### Screening crystals that contain hydrogen for band gap

Given 9 crystals that contain hydrogen, we look for one whose band gap equals 5.651 eV within 0.100 eV, calculating candidates one by one with PBE0 in Quantum ESPRESSO 7.5. These calculations start from structures relaxed with r2SCAN. Each candidate's mean atomic mass, known in advance, is given below.

```
candidate         mean atomic mass (u)
MgH2 (rutile)                        9
RbNaH2 (P4/mmm)                     28
MgCdB4H16 (Cmm2)                     9
MgB2H8 (P4_2nm)                      5
CdB2H8 (P4_2nm)                     13
RbKH2 (P4/mmm)                      32
Mg2FeH6 (Fm-3m)                     12
CsRbH2 (P4/mmm)                     55
RbLiH2 (P4/mmm)                     24
```

Earlier results for crystals that contain hydrogen show that those with a higher mean atomic mass mostly have a smaller band gap. This guides the choice of the next candidate. We begin with MgB2H8 and obtain 7.435 eV. The value exceeds the target, so the choice moves to a higher mean atomic mass. RbLiH2 (24 u) gives 3.455 eV. A straight line through the last two results puts the target at a mean atomic mass of about 14 u. Of the remaining candidates, CdB2H8 comes nearest (13 u). It gives 5.705 eV. Since this agrees with the target 5.651 eV, the crystal sought has been found.